This section describes a search among 11 crystals that contain magnesium for an elastic constant C13 of 28.80 GPa, within a tolerance of 1.00 GPa. Each candidate was calculated in turn with PBEsol as implemented in VASP 6.6.1.

From earlier calculations, the formation energy of each candidate is known. We list these values here.

```
candidate          formation energy (eV/atom)
Mg2Zn3Se2S3 (R3m)                     -0.9556
Mg4Sc (I4/m)                           0.0273
BaMgGa (P4/nmm)                       -0.3300
MgHgS2 (P6_3mc)                       -0.7846
BaMg2 (P6_3/mmc)                      -0.1041
Mg2BeCd2Te5 (R3m)                     -0.4930
MgZn3S4 (P3m1)                        -0.9515
Mg2ZnHgS4 (I-42m)                     -0.9486
CaMg2Bi2 (P-3m1)                      -0.5741
CaMgGe2O6 (R-3)                       -2.3209
Mg2HgAs2 (P3m1)                       -0.3510
```

The choice is guided by earlier results for crystals that contain magnesium: those with a higher formation energy mostly have a lower elastic constant C13.

The search begins with Mg2ZnHgS4. Its elastic constant C13 is 54.72 GPa. The value lies above the target. A crystal with a higher formation energy is therefore next: Mg4Sc, whose formation energy is 0.0273 eV/atom. It gives 29.20 GPa. That matches the target of 28.80 GPa, so this is the crystal sought, found after two runs.